# Screening of sheets that contain selenium for a target electron affinity

This section searches 10 sheets that contain selenium for one with an electron affinity of 4.01 eV to within 0.07 eV, calculating the electron affinity of each candidate in turn with PBEsol+D3 in SIESTA 5.4.2. Earlier calculations give the following values of the mean nearest-neighbour distance for the candidates.

```
candidate           form  mean nearest-neighbour distance (Å)
GaSe        single layer                               2.4482
HgPbSe2     single layer                               2.7132
Bi2Se3      single layer                               2.9010
Sb2Se3          2 layers                               2.7088
AlGa5Te5Se  single layer                               2.5290
InSe            3 layers                               2.6532
ZnBi2Se4        2 layers                               2.7738
In3Se2S     single layer                               2.5919
Al2SeS      single layer                               2.3909
SnSe2           2 layers                               2.7389
```

For sheets that contain selenium, earlier results indicate that the electron affinity is mostly larger when the mean nearest-neighbour distance is larger. This is used to select candidates.

Run 1: HgPbSe2, electron affinity 5.40 eV. This is too high, so a crystal with a smaller mean nearest-neighbour distance is next: Al2SeS, with a mean nearest-neighbour distance of 2.3909 Å. It gives 3.99 eV. With a deviation from 4.01 eV inside the tolerance, this crystal is the one sought.